**Finding the biaxial strain in the (010) plane that gives Ta2O5 (Cmmm) a chosen volume per atom**

For Ta2O5 (Cmmm) we are looking for the biaxial strain in the (010) plane that gives a volume per atom of 13.58 Å³, with a tolerance of 0.01 Å³. The calculations use PBEsol in SIESTA 5.4.2. The list of possible settings is short: -1.5, -1, -0.5 and 0 %. Nothing outside that list can be run.

Starting at 0 %, we get 13.77 Å³.

Here the physics tells us where to go: stretching a crystal usually gives it more volume. Our value is too high, so we step to −1 % and get 13.58 Å³. That is within the tolerance of the target, so the search ends here.